For LiBiI4 (Imma), the biaxial strain in the (001) plane is adjusted until the mean nearest-neighbour distance comes to 3.0482 Å, within 0.0005 Å. The mean nearest-neighbour distance is calculated with r2SCAN in VASP. Runs are available only at -1, -0.5, 0, +0.5 and +1 %.

At 0 %, the first run gives 3.0450 Å. The last result was too low. The next setting was chosen on the side indicated by a known effect. That effect is that stretching a crystal usually moves its atoms apart. With +0.5 %, the value is 3.0472 Å. The direction was right, and the step was too small. At +1 %, further on, the result is 3.0484 Å. The target of 3.0482 Å is reached within the tolerance. The search ends here after three runs.